## Finding the strain along [0001] under uniaxial stress that gives AlCu (R-3m) a chosen density

For AlCu (R-3m), the density depends on strain along [0001] under uniaxial stress. Which value gives 5.391 g/cm³, within 0.005 g/cm³? rVV10 calculations in Quantum ESPRESSO decide. For this search, the available settings are -1.2, 0, +1.2 and +2.4 %. Values in between cannot be calculated.

First try: 0 %. This gives 5.427 g/cm³.

We know that stretching a crystal usually lowers its density. The current value is too high. This points to +2.4 % as the next setting. The result is 5.358 g/cm³.

Draw a straight line through the last two results. It hits the target at about +1.3 %. We run the nearest setting, +1.2 %, and get 5.393 g/cm³.

The result matches 5.391 g/cm³ within the tolerance. We stop here.